The aim is to find, among 8 crystals of two elements, a crystal with a minimum direct gap of 1.089 eV, to within 0.070 eV. Each candidate is calculated in turn with rev-vdW-DF2 in VASP.

Earlier calculations supply the following formation energies for the candidates.

| candidate | formation energy (eV/atom) |
|---|---|
| CO2 (Cmce) | -1.375 |
| PbS (Cmcm) | -0.628 |
| BAs (P-6m2) | 0.422 |
| Sb2O3 (Cmcm) | -1.206 |
| MgSe2 (Pa-3) | -0.885 |
| GeS (R3m) | -0.364 |
| WS3 (P4/ncc) | -0.409 |
| CaC2 (I4/mmm) | -0.114 |

Within crystals of two elements, earlier results link a higher formation energy to a smaller minimum direct gap in most cases. I let this steer the search.

1. The search begins with WS3, with a minimum direct gap of 0.827 eV.
2. The result is below the target. Next is PbS, whose formation energy is lower at -0.628 eV/atom. It gives 1.063 eV.

This crystal meets the target, which ends the search after two runs.